To determine at which biaxial strain in the (001) plane the density of W2MoSi6 (C222) comes to 8.70 g/cm³ (within 0.02 g/cm³), we performed a series of PBEsol calculations with GPAW. Runs can be carried out only at -0.75, 0, +0.75 and +1.5 %, with no intermediate settings.

Starting at 0 %, we obtain 8.75 g/cm³.

With the current value too high, the choice of the next setting follows from the fact that stretching a crystal usually lowers its density. Accordingly, +0.75 % is calculated next and yields 8.66 g/cm³.

No available setting reproduces 8.70 g/cm³ within the tolerance. The results for the neighbouring settings 0 % and +0.75 % enclose the target, and the one for +0.75 %, 8.66 g/cm³, comes closest. Interpolating linearly between them places the target at about +0.42 %.